## Determination of the biaxial strain in the (010) plane that gives PbZrO3 (Amm2) a specified in-plane stress

This memo describes a search for the biaxial strain in the (010) plane at which PbZrO3 (Amm2) has an in-plane stress of −1.7 GPa, with a tolerance of 0.4 GPa. The calculations use r2SCAN in VASP. Calculations are available only at the following settings: -1.6, -0.8, +0.8 and +1.6 %.

A first calculation at −1.6 % yields −3.9 GPa. The value so far is too low. Since more stretching needs more tensile stress, the next run uses +0.8 %, which gives 1.8 GPa. Using a linear estimate from the last two runs, the target lies at about −0.67 %. The nearest available setting, −0.8 %, gives −1.9 GPa. This is within the tolerance of the target, and the search ends.